Among 9 crystals that contain lead, we look for an elastic constant C33 of 62.82 GPa, within 8.00 GPa. Calculations with SevenNet-0 in SevenNet 0.13.0 test the candidates one after another.

From earlier calculations, we already have the mean nearest-neighbour distance for each candidate:

| candidate | structure | mean nearest-neighbour distance (Å) |
|---|---|---|
| SrPb2F6 | P-3m1 | 2.56 |
| Sr2TiPbO6 | P4/mmm | 2.17 |
| Zn5PbSe6 | P3m1 | 2.52 |
| La2Cu2PbO6 | I4/mmm | 2.14 |
| Pb3SeS2 | P-3m1 | 3.03 |
| HfTiPb2O6 | R3m | 2.08 |
| NiCu2PbS4 | I-4 | 2.30 |
| FePbCO2 | P4/mmm | 2.09 |
| HfSnPb2O6 | P4/m | 2.21 |

A rule from earlier results applies to crystals that contain lead. Those with a larger mean nearest-neighbour distance mostly have a lower elastic constant C33. So the mean nearest-neighbour distance guides the choice.

1. We start with SrPb2F6. The result is 90.42 GPa.
2. Too high. We move to a larger mean nearest-neighbour distance and pick Pb3SeS2 (3.03 Å). The result is 63.39 GPa.

The result matches 62.82 GPa within the tolerance. The search among the crystals stops here.